Choosing the strain along [001] under uniaxial stress to tune the minimum optical phonon frequency of GaAlN2 (P4/mmm)

At which strain along [001] under uniaxial stress does the minimum optical phonon frequency of GaAlN2 (P4/mmm) reach 205 cm⁻¹, within 2 cm⁻¹? Calculations with PBE in VASP answer this. We can run at -3, -2, -1 and 0 % and at no other setting.

At 0 %, the starting value is 215 cm⁻¹. With the first run at an extreme setting and its value too high, the search can only continue to one side. −1 % gives 214 cm⁻¹. Still short of the target after the last step, we go further to −2 %, which yields 210 cm⁻¹. From a straight line through the last two runs, the estimate is −3.2 %. The run at −3 %, nearest to it, gives 202 cm⁻¹. No setting meets the target. −3 % and −2 % are neighbouring settings whose results bracket 205 cm⁻¹, but neither is within tolerance. The closest is −3 %, with 202 cm⁻¹, and a straight line between the two reaches the target at about −2.6 %.

In order of execution, the runs were as follows.

```
strain (%)  min. optical phonon at Γ (cm⁻¹)
0                                       215
−1                                      214
−2                                      210
−3                                      202
```